The task: find one of 10 crystals that contain iridium whose formation energy is −2.16 eV/atom, within 0.06 eV/atom. We calculate candidates one by one with PBE in Quantum ESPRESSO. Earlier calculations give the mean nearest-neighbour distance of each candidate. The table lists them.

| candidate | structure | mean nearest-neighbour distance (Å) |
|---|---|---|
| Co2Ir | I4/mmm | 2.52 |
| Co2AgIr | P3m1 | 2.53 |
| PtIr | CsCl type | 2.71 |
| Ni2CuIr | Pmmm | 2.57 |
| CoNi5Ir2Si8 | Pm | 2.31 |
| In6IrSn2O8 | Fm-3m | 2.18 |
| CoIrSi2 | P4/mmm | 2.46 |
| ZnGa2Ir2 | I4/mmm | 2.59 |
| HgIr3N | Pm-3m | 2.25 |
| Ta3IrO8 | P2/m | 2.00 |

For crystals that contain iridium, earlier results link the two properties: when the mean nearest-neighbour distance is larger, the formation energy is mostly higher. We choose candidates with this in mind.

The first candidate is PtIr. Its formation energy comes out as 0.40 eV/atom.

We need a lower value, so we move to a smaller mean nearest-neighbour distance. Ta3IrO8 has 2.00 Å and gives −2.19 eV/atom.

That matches the target of −2.16 eV/atom, and we stop here after two runs.